Among 12 crystals that contain selenium, one with a volume per atom of 25.3 Å³ (tolerance 0.3 Å³) is sought. The volume per atom is calculated candidate by candidate using PBE+D3(BJ) in SIESTA 5.4.2. Each candidate's mean atomic mass is available beforehand and is given in the table.

```
candidate	structure	mean atomic mass (u)
Ga2SeS	R3m	63
Zn6Te4SeS	C222	84
Cd6Te4SeS	C222	108
Mg7Se6S	Imm2	48
CdSe	wurtzite	96
Hg8Te6SeS	Amm2	155
GaInSeS	P-6m2	74
Na2Zn2SeC	P4mm	45
Cd7Se6S	Imm2	92
Al2GaIn3Se4S2	Cm	71
ZnCdSe2	P-4m2	84
CsSb2Se4	P-1	99
```

Earlier results for crystals that contain selenium show that those with a higher mean atomic mass mostly have a larger volume per atom, which guides the choice of candidate. The first calculation, for Hg8Te6SeS, gives a volume per atom of 32.1 Å³. Since this lies above the target, the next candidate is Cd6Te4SeS, with a lower mean atomic mass of 108 u. It gives 32.0 Å³. The value is above the target. The next candidate has a lower mean atomic mass: Ga2SeS, at 63 u, which gives 23.3 Å³. On a linear estimate, the target corresponds to a mean atomic mass near 73 u. Among the remaining crystals GaInSeS is closest, at 74 u, and its result is 25.4 Å³. With this result the crystal sought has been found, and the search ends.